## Searching among crystals that contain palladium for a given maximum zone-centre phonon frequency without LO shift

Among 15 crystals that contain palladium, which reaches a maximum zone-centre phonon frequency without LO shift of 389.7 cm⁻¹ to within 9.0 cm⁻¹? UPET 0.3.1 calculations with PET-OMat-S, one candidate at a time, will tell. The mean atomic mass of each candidate is already known:

```
candidate    structure  mean atomic mass (u)
Co3Pd3Pt2         P4mm                110.78
Pd4SiGe3            R3                 83.96
Ni3PdSi4        P2_1/m                 49.35
CoPdSi           P-62m                 64.48
ZrTiPdSi3         Amm2                 54.96
Zr2NiPd         P4/mmm                 86.89
FeCoPd            Imm2                 73.73
In6CoCu2Pd3       P2/m                 99.52
PdIrSi2         P4/mmm                 88.70
CoAgPdPt          Pmmm                117.08
PdIr4             C2/m                175.06
PdAs2O6          P-31m                 39.14
Pd2Sb2PBr         P2_1                 94.54
Pd5IrSi2Ge        Amm2                 94.79
Co2Ni2Pd          R-3m                 68.33
```

In earlier results for crystals that contain palladium, mean atomic masses and maximum zone-centre phonon frequencies without LO shift mostly move in opposite directions: a higher mean atomic mass, a lower maximum zone-centre phonon frequency without LO shift. The selection follows this trend.

The first candidate is PdIrSi2, with a maximum zone-centre phonon frequency without LO shift of 351.6 cm⁻¹. Too low, so next comes a crystal with a lower mean atomic mass: FeCoPd, at 73.73 u. It gives 261.2 cm⁻¹. The result for FeCoPd moved away from the target, against the rule of thumb, so the mean atomic mass is not all that matters. Since that is too low, PdAs2O6, with a lower mean atomic mass of 39.14 u, is next. Result: 677.7 cm⁻¹. The linear estimate is a mean atomic mass of about 63.06 u. Of the remaining candidates, CoPdSi comes closest with 64.48 u, and it gives 393.0 cm⁻¹. It meets the target 389.7 cm⁻¹, and the search ends with this crystal.